Using PBE in VASP, I looked for the biaxial strain in the (0001) plane at which the in-plane stress of ScAlO3 (R32) equals -8.459 GPa to within 0.800 GPa. Only the following settings could be computed: -2, -1, +1 and +2 %.

At +2 %, the result is 7.940 GPa. So far the value was too high. It is well established that more stretching needs more tensile stress, so the next setting to try was +1 %, and it gave 4.085 GPa. By a straight line through the last two points, the target should lie around -2.3 %. At -2 %, the nearest setting, the result is -8.890 GPa. This falls within the tolerance, and I stopped there.

The table below lists every run I have just described, in the order in which I carried them out.

| strain (%) | in-plane stress (GPa) |
|---|---|
| 2 | 7.940 |
| 1 | 4.085 |
| -2 | -8.890 |